The question addressed here is which strain along [100] under uniaxial stress yields a density of 12.389 g/cm³ for WMoN2 (Pmm2), within 0.010 g/cm³. It is answered by PET-OMat-S calculations in UPET. Runs can be carried out at -2, -1, 0, +1 and +2 % and at no other settings.

The search is started at 0 %, which yields 12.452 g/cm³.

Because stretching a crystal usually lowers its density, and the current value is too high, the search was moved to +1 %. There, 12.395 g/cm³ was obtained.

The result therefore agrees with the target of 12.389 g/cm³ within the tolerance, so no further runs were made. In total, two runs were required.